We search 10 crystals that contain zirconium for a volume per atom of 11.0 Å³, within 0.5 Å³, with one LDA calculation in SIESTA per candidate.

For all candidates, the mean atomic mass is known beforehand and listed below.

```
candidate                  mean atomic mass (u)
Ba2ZrHfO6 (P4/mmm)                        64.04
ZrTi2MoC4 (C2/m)                          41.37
Zr2TaWSi4 (Pm)                            82.45
ZrGeO3 (cubic perovskite)                 42.37
BaZr2SnO6 (Pmm2)                          53.45
ZrTiSn2Se8 (P2/m)                         84.02
ZrHfSe2S2 (P3m1)                          81.96
Zr3MoN4 (P-6m2)                           53.21
ZrNb3N4 (C2/m)                            53.25
ZrTi3S8 (P2/m)                            40.94
```

Previous results for crystals that contain zirconium link a higher mean atomic mass mostly to a larger volume per atom, and the choice is based on this.

The search begins with Ba2ZrHfO6, with a volume per atom of 14.1 Å³. Since the result is too high, we turn to a lower mean atomic mass and take Zr3MoN4 (53.21 u). It gives 11.1 Å³. This result is within tolerance of the target, so this is the crystal sought.